### Target volume per atom of LaC2 (I4/mmm) and the corresponding biaxial strain in the (001) plane

For LaC2 (I4/mmm), the biaxial strain in the (001) plane that brings the volume per atom to 16.809 Å³ within 0.060 Å³ was sought through calculations with PBEsol in the unnamed plane-wave code. Calculations can be performed only at the following settings: -1.2, 0, +1.2 and +2.4 %.

At 0 %, the first calculation yielded 16.478 Å³.

Because stretching a crystal usually gives it more volume, a value that is too low indicates on which side the next setting should lie. Accordingly, +1.2 % was tried, with a result of 16.849 Å³.

The value agrees with the target of 16.809 Å³ within the tolerance, and the search was therefore stopped after two runs.